Among 10 crystals that contain silicon, the search looks for an estimated Vickers hardness of 16.1 GPa, allowing 0.8 GPa. Each candidate is calculated separately with PET-OMat-S+D3(BJ) in UPET.

Each candidate has a formation energy from earlier calculations. These are listed below.

| candidate | structure | formation energy (eV/atom) |
|---|---|---|
| Si6GeSn5 | P3m1 | 0.1366 |
| Si3SnC4 | P-43m | 0.0342 |
| Si5GeN8 | Pm | -1.0871 |
| Si5SnN8 | Pm | -0.9486 |
| Si5CN8 | I-4 | -0.8147 |
| SiSn3C4 | P-43m | 0.5126 |
| SiGeSnN4 | Pm | -0.3167 |
| Si3N4 | I-43d | -1.2080 |
| Si3Ge6Sn5 | R3m | 0.0847 |
| SiGeSn2 | R3m | 0.0949 |

Earlier results for crystals that contain silicon show that those with a higher formation energy mostly have a lower estimated Vickers hardness. This guides the choice of candidates.

The first candidate is SiGeSnN4. Its estimated Vickers hardness comes out as 9.5 GPa.

Since the value is below the target, the search moves to a lower formation energy. Si5SnN8, at -0.9486 eV/atom, yields 12.9 GPa.

The value is too low. The candidate Si3N4 has a lower formation energy, -1.2080 eV/atom, and its result is 24.5 GPa.

The last two results define a straight line that reaches the target at a formation energy of about -1.0202 eV/atom. The next candidate, Si5GeN8 (-1.0871 eV/atom), gives 16.3 GPa.

This matches 16.1 GPa within the tolerance. The search ends here.